The target for ZnSnO3 (C2/m) is a density of 6.07 g/cm³, within 0.01 g/cm³. The setting to find is the biaxial strain in the (100) plane, and PET-OMat-S calculations in UPET are used for it. The available settings are -0.8, 0, +0.8 and +1.6 %, and no others.

The search begins at 0 %, with a result of 6.03 g/cm³. We are too low at the moment. Since stretching a crystal usually lowers its density, -0.8 % is the sensible next step. It comes out at 6.07 g/cm³. Close enough to the target of 6.07 g/cm³. The search ends after two runs.